We search for the share of P replaced by Sb that brings the density of Al2AsP (P3m1) to 3.4 g/cm³, with a tolerance of 0.1 g/cm³. Each run uses PET-MAD-S 1.6 in UPET 0.3.1. Only the settings 0, 33.3, 66.7 and 100 % are available for runs.

Starting at 0 % gives 3.1 g/cm³.

The first result, taken at an end of the range, was too low. This leaves only one direction open. Running with 33.3 % gives 3.4 g/cm³.

The deviation from the target of 3.4 g/cm³ is within the tolerance, so no further runs are needed.